Which of 11 tin-doped crystals that contain sulfur has a change in volume per atom of 1.05 % within 0.20 %? To answer this, candidates were calculated one after another using r2SCAN+D3(BJ) as implemented in the unnamed code.

The distance to the site's neighbours of each candidate, as known from earlier calculations, is listed in the table below.

```
candidate   crystal structure                      defect  mean distance to neighbours (Å)
WS2                  P6_3/mmc  Sn-doped, cell of 24 atoms                            2.509
BeAg2SiS4                 I-4  Sn-doped, cell of 40 atoms                            2.396
Bi3Te2S                 P-3m1  Sn-doped, cell of 36 atoms                            3.122
InS                      Pnnm  Sn-doped, cell of 32 atoms                            2.678
SiS2                   P2_1/c  Sn-doped, cell of 36 atoms                            2.398
MoS2                 P6_3/mmc  Sn-doped, cell of 24 atoms                            2.970
Al8Se5S3                 P3m1  Sn-doped, cell of 48 atoms                            2.632
GaS                  P6_3/mmc  Sn-doped, cell of 32 atoms                            2.530
Bi2Sb2Te5S                 Cm  Sn-doped, cell of 30 atoms                            3.084
GeS2                 P4_2/nmc  Sn-doped, cell of 24 atoms                            2.395
BaLaAlS4               P2_1/m  Sn-doped, cell of 28 atoms                            2.477
```

The choice of the next candidate draws on earlier results for tin-doped crystals that contain sulfur, in which a larger distance to the site's neighbours was mostly accompanied by a smaller change in volume per atom.

We began with Sn-doped SiS2, obtaining a change in volume per atom of 2.24 %. As the result exceeds the target, we turned to Sn-doped Al8Se5S3, whose distance to the site's neighbours is larger (2.632 Å). The calculated value is -0.01 %. From the last two results, a linear estimate gives a distance to the site's neighbours of approximately 2.522 Å. Among the candidates not yet calculated, Sn-doped GaS (2.530 Å) is nearest, and its value is 1.07 %. Its value matches the target of 1.05 % within the tolerance, so this is the crystal being looked for.